### A screen of crystals that contain tellurium for a chosen effective hole mass

The goal is an effective hole mass of 0.66 mₑ, within 0.02 mₑ, among 12 crystals that contain tellurium. Each candidate is calculated in turn, using LDA in CP2K. Before these calculations, the crystal structures were relaxed with PBE.

The table below lists the minimum direct gap for each candidate, as known from earlier calculations.

| candidate | structure | minimum direct gap (eV) |
|---|---|---|
| Zn6Te5S | Cm | 0.6 |
| Ge5Te3SeS | Cm | 0.7 |
| InBiTeS2 | Imm2 | 1.3 |
| Ga2Te3 | Cc | 0.6 |
| GaInTeSe | C2 | 0.4 |
| Ge5Te4S | Cm | 0.7 |
| Zn4TeSeS2 | Cm | 0.7 |
| Na2Bi2TeS3 | Cm | 1.1 |
| Ge2Sn2Te3S | Cm | 0.5 |
| MgCd4Te5 | Imm2 | 0.7 |
| Mg8TeSe3S4 | P3m1 | 0.9 |
| ZnPb2Te2S | P3m1 | 0.8 |

Earlier results for crystals that contain tellurium show that those with a larger minimum direct gap mostly have a larger effective hole mass. This guides the choice of candidates. A first run on MgCd4Te5 yields 0.16 mₑ. The value lies below the target. Next is Na2Bi2TeS3, whose minimum direct gap of 1.1 eV is larger, and it gives 0.66 mₑ. This crystal is the one sought, so the search ends after two runs.